At which biaxial strain in the (0001) plane does the minimum direct gap of HgO (P3_221) reach 1.299 eV, within 0.005 eV? I answer this with PBE+D3(BJ) calculations in Quantum ESPRESSO. Runs are available at -1.5, -0.75, 0, +0.75 and +1.5 % and at no other setting.

The first calculation is at 0 %. It gives 1.332 eV. This is too high, and one run does not tell me which way to go. So I make a second run at +0.75 %, which gives 1.371 eV. By a straight line through the two most recent points, the target lies at about −0.63 %. At −0.75 %, the closest setting I can use, I get 1.312 eV. I keep going the same way, to −1.5 %, since the last step was right but too short. It yields 1.296 eV. This meets the target of 1.299 eV within the tolerance, and the search stops. If I interpolate between the runs, I expect exactly 1.299 eV at about −1.359 %.

The following table gathers the runs described above, listed in the order I ran them.

```
strain (%)	minimum direct gap (eV)
0	1.332
0.75	1.371
-0.75	1.312
-1.5	1.296
```